Target: a minimum optical phonon frequency of 91.0 cm⁻¹, within 1.0 cm⁻¹, for NbRu3 (Cu3Au type). Setting varied: pressure. Method: MACE-MPA-0 in MACE. No setting other than 0, 2.5, 5, 7.5 and 10 GPa can be run.

The first run, at 0 GPa, gives 65.5 cm⁻¹. Starting from an end of the range gave a value that was too low. All remaining settings lie on one side, and 5 GPa is next. The result is 78.2 cm⁻¹. A straight line through the two latest results meets the target near 10.0 GPa, so the next run uses 10 GPa and gives 90.7 cm⁻¹. This matches the target within the tolerance. The search ends here, after three runs.

For reference, the full set of runs follows in chronological order.

```
pressure (GPa)  min. optical phonon at Γ (cm⁻¹)
0                                          65.5
5                                          78.2
10                                         90.7
```